Our question concerns Rh2S3 (R-3c): which pressure yields a lattice parameter a of 5.9444 Å within 0.0030 Å? We proceed by running PBE calculations in VASP. Calculations are available only at 0, 1.5, 3 and 6 GPa, so the answer has to be one of these settings.

A first calculation at 0 GPa yields 6.0017 Å.

With the value too high, the relevant fact is that pressure usually shortens the lattice parameters. Accordingly the next run uses 3 GPa, giving 5.9704 Å.

Drawing a straight line through the last two results, we expect the target near 5.5 GPa. We therefore run at 6 GPa, the closest available setting, and obtain 5.9430 Å.

Since this is within the tolerance of the target value, the search is complete after three runs.